## Which biaxial strain in the (11-20) plane gives CoNiPt (P3m1) the right volume per atom

We want to find the biaxial strain in the (11-20) plane at which CoNiPt (P3m1) has a volume per atom of 12.03 Å³, give or take 0.03 Å³. To get there, we run EAM in LAMMPS. Keep in mind that the choices are -1.5, 0, +1.5 and +3 %. We can't do a run at any other setting.

First try: 0 %, which gives 12.21 Å³.

We know that stretching a crystal usually gives it more volume. With the current value too high, the sensible next step is −1.5 %, and that gives 12.04 Å³. That lands inside the tolerance around the target of 12.03 Å³, so we stop.